# Selecting from crystals that contain phosphorus by formation energy

Among 15 crystals that contain phosphorus, we look for one whose formation energy is -0.4885 eV/atom, allowing 0.0300 eV/atom. Each candidate's formation energy is calculated in turn using PBE in Quantum ESPRESSO.

Each candidate's mean atomic mass is known already. These values are listed below.

| candidate | mean atomic mass (u) |
|---|---|
| K2LiP (Cmcm) | 29.03 |
| NbPO5 (P4/nmm) | 29.12 |
| Ga5As2PN2 (Cm) | 55.74 |
| Cs3GaP2 (C2/c) | 88.40 |
| Mn3Co3As2P (P-6) | 58.05 |
| YCoCuP2 (I-4m2) | 54.67 |
| RuMoP (P-62m) | 76.00 |
| Ga4SbAsP2 (R3m) | 67.19 |
| In4As3P (Amm2) | 89.38 |
| PbSb2P2I2 (R3m) | 109.50 |
| AlIn5P6 (Pm) | 65.58 |
| Al3As2P (I-4m2) | 43.63 |
| AlIn3P2N2 (Amm2) | 57.68 |
| In5As2P3 (I-4m2) | 81.69 |
| AlGa4P5 (Cm) | 46.07 |

To decide which candidate to try, we rely on earlier results for crystals that contain phosphorus, in which those with a higher mean atomic mass mostly also have a higher formation energy.

We start with Cs3GaP2 and obtain a formation energy of -0.4047 eV/atom. Since the result is above the target, we turn to a crystal with a lower mean atomic mass, namely In5As2P3 (81.69 u). It gives -0.2326 eV/atom. The result for In5As2P3 does not follow the expected trend and lies further from the target. So the mean atomic mass is not all that counts, and the search goes on. Since the result is above the target, we turn to a crystal with a lower mean atomic mass, namely RuMoP (76.00 u). It gives -0.5011 eV/atom. This crystal satisfies the target of -0.4885 eV/atom, which ends the search.